Calculations with optB88-vdW in CP2K 2026.2 are used to locate the biaxial strain in its plane at which GeSb2Te3Se (single layer) has a film height of 10.936 Å, within 0.020 Å. Calculations are available only at 0, +1, +2 and +4 %.

The search starts at 0 %, where the result is 11.349 Å. A value that is too high at the extreme setting of the range leaves only one direction open. The search continued with +1 % and obtained 11.245 Å.

A linear estimate from the last two runs places the target near +4.0 %. The closest setting that can be used is +4 %, and it yields 10.934 Å. At +4 %, the value is 10.934 Å, within the tolerance of the target. This completes the search after three runs.

Every run mentioned above appears in the following table, ordered as the runs were carried out.

| strain (%) | height (Å) |
|---|---|
| 0 | 11.349 |
| 1 | 11.245 |
| 4 | 10.934 |